Using G0W0@LDA in ABINIT, we search for the biaxial strain in the (001) plane at which the band gap of Cu2O (Pn-3m) equals 1.31 eV, give or take 0.01 eV. The geometries used here come from an earlier relaxation with PBE. Since calculations could be done at 0, +1.5, +3 and +4.5 % only, the question must be answered among these values.

Starting at +3 %, we find 1.17 eV.

Too low so far. Since one run alone does not show which way to go, a second one follows at 0 %, yielding 1.30 eV.

The result is therefore acceptable and no further runs are needed.